**Finding a crystal with the wanted band gap among crystals that contain indium**

The aim is to find, among 9 crystals that contain indium, one whose band gap is 0.690 eV to within 0.080 eV. Each candidate is calculated in turn with r2SCAN, using VASP. The crystal structures used here had been relaxed beforehand with PBEsol.

The table below lists the mean atomic mass of each candidate, which is already known.

| candidate | mean atomic mass (u) |
|---|---|
| InAg3 (Pmm2) | 109.61 |
| ScIn2N3 (Cmc2_1) | 52.77 |
| YZr2InN4 (Cmmm) | 55.28 |
| ScAl2InN4 (Pm) | 33.72 |
| AlGa2InP2N2 (Pm) | 46.40 |
| InAu2Sb (P4/mmm) | 157.63 |
| InAgSe2 (P3m1) | 95.16 |
| GaInHgSe4 (Aem2) | 100.15 |
| ScZnInC2 (P-4m2) | 49.84 |

In earlier results for crystals that contain indium, the ones whose mean atomic mass is higher mostly have a band gap that is smaller, so the mean atomic mass is a useful guide here.

Our first calculation is for YZr2InN4 and gives 0.000 eV.

Below the target. ScAl2InN4 has a lower mean atomic mass, 33.72 u, and gives 2.503 eV.

Drawing a straight line through the last two points, the target should sit at a mean atomic mass near 49.34 u. The closest remaining candidate is ScZnInC2 at 49.84 u, which gives 0.659 eV.

This is the crystal we were looking for, so the search stops here.